**Picking from films with (010) faces that contain antimony by electron affinity**

15 films with (010) faces that contain antimony. Looking for an electron affinity of 3.945 eV (within 0.030 eV). One calculation per candidate, r2SCAN in VASP.

The table lists the band gap for each candidate. These values come from earlier calculations.

```
candidate          crystal structure    film  band gap (eV)
Al2InSb2As(010)                   Cm   4.4 Å           1.73
Al2Ga3InSb6(010)                  Cm  19.7 Å           0.76
Al5SbAs3P(010)                    Cm   8.1 Å           1.49
Al3Ga3Sb2As4(010)                 Cm  18.8 Å           0.85
In3Sb2As(010)                   Imm2   6.8 Å           0.57
Al5SbAs2P2(010)                 Imm2   8.1 Å           0.92
Al2GaSb3(010)                   Imm2  19.6 Å           0.87
Al4SbAs3(010)                     Cm   4.1 Å           2.15
AlIn2Sb3(010)                   Imm2  13.6 Å           1.06
GaAlSb2(010)                  Pmc2_1   7.5 Å           0.98
Al2InSb3(010)                   Imm2  13.3 Å           0.84
Ga2InSb3(010)                   Imm2  13.5 Å           0.73
Ga3Sb2P(010)                    Imm2  12.5 Å           0.50
Al2GaSb2As(010)                 Imm2   6.4 Å           0.38
AgSbSe(010)                     Pnma   6.4 Å           0.98
```

Among films with (010) faces that contain antimony, earlier results link a larger band gap to a smaller electron affinity in most cases. The choice follows this. Run 1 is Al2InSb3(010). Its electron affinity comes out at 4.098 eV. Too high. Next comes AlIn2Sb3(010), whose band gap is larger at 1.06 eV. Its result is 3.750 eV. From the last two results, a straight line points to a band gap of about 0.94 eV. Ran Al5SbAs2P2(010) (0.92 eV): 4.180 eV. Over target, so larger band gap next. Candidate GaAlSb2(010), band gap 0.98 eV. Result: 3.950 eV. This is the crystal we were looking for. The search ends.